### Volume per atom as a selection criterion for crystals of space group P4/mmm

From a set of 11 crystals of space group P4/mmm, a crystal with a volume per atom of 13.128 Å³ is sought, with a tolerance of 0.300 Å³. The volume per atom is computed for one candidate at a time using PBEsol in VASP. The known values of mean atomic mass for the candidates are given below.

```
candidate    mean atomic mass (u)
MnAl5Co2Ni2                  42.5
KRu2BiO6                     54.6
Tl2GeSnCl6                   81.3
CaMoSO2                      40.0
TlCu4Se3                     86.9
TaNb                        136.9
Ba2TaVO6                     60.3
ZrVGe2                       71.9
CuRu                         82.3
BaSr2Nb3O9                   49.0
BaTi2PbO6                    53.6
```

The selection of candidates is guided by earlier results for crystals of space group P4/mmm, in which a higher mean atomic mass mostly goes with a larger volume per atom.

1. The first candidate is BaTi2PbO6, whose volume per atom comes out as 12.354 Å³.
2. This is too low, so a crystal with a higher mean atomic mass is chosen next: Ba2TaVO6, with a mean atomic mass of 60.3 u. It gives 13.050 Å³.

This is the crystal that was sought, and the search concludes here.